Selecting one of the crystals of space group Immm by minimum direct gap

The aim was to find, among 12 crystals of space group Immm, one whose minimum direct gap is 2.583 eV to within 0.100 eV. I used PBEsol in GPAW 26.7.0 and calculated one candidate at a time. Values of the formation energy from earlier calculations are available for all candidates. They are listed here.

\begin{tabular}{lr}
\hline
candidate & formation energy (eV/atom) \\
\hline
HfTi2SiO8 & -3.0328 \\
ZrHf2O6 & -3.5060 \\
Na2NiO2 & -1.2019 \\
SrMg2O3 & -2.7043 \\
Li9BiSb2 & -0.6217 \\
Ag5I2Cl3 & -0.3610 \\
TiSi3O8 & -2.7512 \\
Sc2AlN3 & -1.7355 \\
Pb3TeSe2 & -0.4610 \\
K3Na2Cl5 & -1.9270 \\
Mg3SeS2 & -1.4118 \\
BaSr4O5 & -2.7226 \\
\hline
\end{tabular}

I relied on a trend seen in earlier results for crystals of space group Immm: where the formation energy is higher, the minimum direct gap mostly falls. A first run for K3Na2Cl5 gives 4.936 eV. Since the result is too high, the next candidate has a higher formation energy. I chose Ag5I2Cl3 (-0.3610 eV/atom), which gives 0.616 eV. The linear estimate from the last two results is a formation energy of about -1.0740 eV/atom. Among the remaining crystals, Na2NiO2 with -1.2019 eV/atom is nearest, and its result is 1.093 eV. Too low, so I looked for a lower formation energy and took Sc2AlN3 (-1.7355 eV/atom). The result is 1.538 eV. I made four runs in total and did not find the crystal I was looking for. By the rule behind the search and the values obtained, its formation energy should lie between -1.9270 eV/atom and -1.7355 eV/atom. None of the candidates left untried falls in that window. The nearest value came from Sc2AlN3, with 1.538 eV.